**Picking a crystal from crystals of space group C2/m that contain oxygen by its linear thermal expansion coefficient at 300 K**

Which of these 8 crystals of space group C2/m that contain oxygen has a linear thermal expansion coefficient at 300 K of 5.1 ×10⁻⁶/K, within 0.4 ×10⁻⁶/K? I calculated the linear thermal expansion coefficient at 300 K with PBEsol in Quantum ESPRESSO, one candidate at a time. For each candidate, the formation energy from earlier calculations is as follows.

| candidate | formation energy (eV/atom) |
|---|---|
| Na2LiRh3O6 | -1.20 |
| NaLi2Co3O6 | -1.49 |
| TiO2 | -3.16 |
| In2Si2O7 | -2.35 |
| Al2InCu3O6 | -1.77 |
| YIn2Cu3O6 | -1.57 |
| ScGa2Cu3O6 | -1.70 |
| AlGa2Cu3O6 | -1.62 |

For crystals of space group C2/m that contain oxygen, earlier results point to a pattern: a higher formation energy usually comes with a larger linear thermal expansion coefficient at 300 K. That is what I went by here. I started with AlGa2Cu3O6, which gives 6.5 ×10⁻⁶/K. Too high. I moved to ScGa2Cu3O6, whose formation energy is lower at -1.70 eV/atom, and got 5.3 ×10⁻⁶/K. That matches the target of 5.1 ×10⁻⁶/K within the tolerance, so this crystal is the one, found after two runs.